The question here is at which isotropic strain the volume per atom of YN (rock salt) reaches 14.89 Å³, within 0.03 Å³. I answered it with r2SCAN calculations in the unnamed plane-wave code. Only a fixed set of settings could be run, namely -3.72, -0.84, 0, +0.55, +0.73, +0.86 and +2.04 %.

My first calculation was made at 0 % and gave 14.67 Å³. The last result was too low, and because a stretched lattice has more volume per atom, the following run used +0.86 %. It returned 15.05 Å³. A straight line through the last two runs reaches the target at about +0.50 %. The nearest available setting is +0.55 %, and it gave 14.91 Å³. The result meets the target of 14.89 Å³ within the tolerance, which ended the search after three runs.